### The thickness of a film with (110) faces at which InCuSe2 (I-42d) reaches the wanted minimum direct gap

Our aim was to tune the thickness of a film with (110) faces until the minimum direct gap of InCuSe2 (I-42d) came within 0.04 eV of 0.73 eV. All runs were done in GPAW 26.7.0 with local orbitals with PBE. The structures we used were relaxed beforehand with a different method, PBEsol. Our choice was restricted to the settings we could actually run, which were 4.1, 6.1, 8.2 and 10.2 Å.

The first run, at 6.1 Å, gives 1.01 eV. The value is above the target, but from a single run we do not know in which direction to move. A second run at 10.2 Å gives 0.60 eV. The runs at 6.1 Å and 10.2 Å enclose the target. At 8.2 Å, between them, the result is 0.71 eV. That is within the tolerance, so the search stops here.